**Locating a desired maximum zone-centre phonon frequency without LO shift among crystals that contain cadmium**

To find a crystal with a maximum zone-centre phonon frequency without LO shift of 188.5 cm⁻¹ (tolerance 9.0 cm⁻¹) among 10 crystals that contain cadmium, we calculated candidates individually with PET-OMat-S in UPET 0.3.1. For every candidate, the mean atomic mass is available beforehand, as listed below.

```
candidate          mean atomic mass (u)
CdAs2O6 (P-31m)                    39.8
Cd3Cu7Ag2 (P-4m2)                  83.1
Cd5Hg3SeS7 (R3m)                   91.7
MnZnCdSe3 (Imm2)                   78.3
Cd5Te2S3 (R3m)                     91.3
Zn2CdHgS4 (P-42m)                  71.5
MnCd3S4 (Amm2)                     65.1
CdCu3S4 (P3m1)                     53.9
CaCdO2 (P-4m2)                     46.1
CdS (zinc blende)                  72.2
```

In earlier results for crystals that contain cadmium, those with a higher mean atomic mass were mostly found to have a lower maximum zone-centre phonon frequency without LO shift, and the candidates were selected accordingly.

Starting with CdCu3S4, we obtain a maximum zone-centre phonon frequency without LO shift of 308.8 cm⁻¹.

Next, MnCd3S4 was chosen for its higher mean atomic mass of 65.1 u, since the previous value was too high. It yields 283.4 cm⁻¹.

With the value above the target, we turned to MnZnCdSe3, whose mean atomic mass is higher at 78.3 u, giving 214.2 cm⁻¹.

From the last two results, a straight line meets the target at a mean atomic mass of roughly 83.2 u. Among those left, Cd3Cu7Ag2 is nearest with 83.1 u, and its result is 191.8 cm⁻¹.

Accordingly, this is the crystal being sought, found after four runs.